The question is simple to state: what pressure gives WMoTe2S2 (P-6m2) a lattice parameter a of 3.279 Å, to within 0.003 Å? Calculations with r2SCAN+rVV10 in VASP 6.6.1 provide the answer. For this question, I am limited to 0, 2, 4 and 6 GPa.

The first run, at 0 GPa, gives 3.338 Å. My result is too high at this point. Since pressure usually shortens the lattice parameters, the next setting should be 2 GPa. It gives 3.316 Å. A straight line through the last two runs reaches the target at about 5.4 GPa. The nearest setting available is 6 GPa, which gives 3.279 Å. That meets the tolerance, and the search is complete.